The task is to find the share of Ga replaced by In at which the density of AlGa3As2P2 (Pm) reaches 4.44 g/cm³, within 0.03 g/cm³. This is determined by calculations with PBE in Quantum ESPRESSO. Only the settings 0, 33.3, 66.7 and 100 % can be run.

The first run, at 0 %, gives 4.19 g/cm³. Because the first run was made at an end setting and gave a value below the target, the search can continue on one side only. The next run uses 66.7 % and gives 4.49 g/cm³. The target lies between the results at 0 % and 66.7 %, so the next run is at 33.3 %, between them. It gives 4.36 g/cm³. Settings 33.3 % and 66.7 % are adjacent among those available, and the target of 4.44 g/cm³ lies between their results. Neither result is within the tolerance. The closest is that of 66.7 %, at 4.49 g/cm³. Linear interpolation between the two results reaches 4.44 g/cm³ at about 54 %.